## Effective hole mass across a set of crystals that contain germanium

Among 11 crystals that contain germanium, a crystal with an effective hole mass within 0.06 mₑ of 1.28 mₑ is sought. Each candidate is calculated in turn with PBEsol, using VASP. Earlier calculations give the band gap for every candidate, as shown in the following table.

```
candidate            band gap (eV)
Si5Ge (Pm)                   0.350
Si4GeSn2PbO16 (Cm)           1.532
GePb3Te4 (R3m)               0.762
SrGe6N8 (Imm2)               2.889
Sr4GeTe4Se (R3m)             0.946
Be2GeSnAs4 (I-4)             0.551
BaGe6N8 (Imm2)               2.909
Ti4PdPt3Ge4 (P-43m)          0.872
ZrGe2SnO6 (Amm2)             1.523
Ti2GeSnO8 (Cmm2)             1.566
ZrHf2GeO8 (Cmmm)             2.421
```

Since earlier results for crystals that contain germanium mostly pair a larger band gap with a larger effective hole mass, the candidates are chosen accordingly.

We start with GePb3Te4, which gives 0.22 mₑ. This is too low, so a crystal with a larger band gap is next: SrGe6N8, with a band gap of 2.889 eV. It gives 1.31 mₑ. This result lies within the tolerance, so this crystal is the one looked for.